This memo records a search for the pressure at which ReB2 (P6_3/mmc) has a c-axis Drude plasma energy of 8.741 eV, within 0.020 eV, using PBEsol in the unnamed code. Only the settings 0, 4, 8, 12 and 16 GPa can be run.

A first calculation at 0 GPa returns 8.439 eV. The first run used an end setting of the range and the result was too low. Only settings on one side remain. The next run uses 8 GPa, which gives 8.618 eV. By a linear estimate, the target lies at about 13.5 GPa. Running at the nearest available setting, 12 GPa, gives 8.704 eV. Continuing in the same direction, the run at 16 GPa gives 8.787 eV. The results for the adjacent settings 12 GPa and 16 GPa enclose 8.741 eV, yet each lies outside the tolerance. The closest result belongs to 12 GPa and amounts to 8.704 eV. Joining the two results by a straight line gives an estimate of about 13.8 GPa for the target.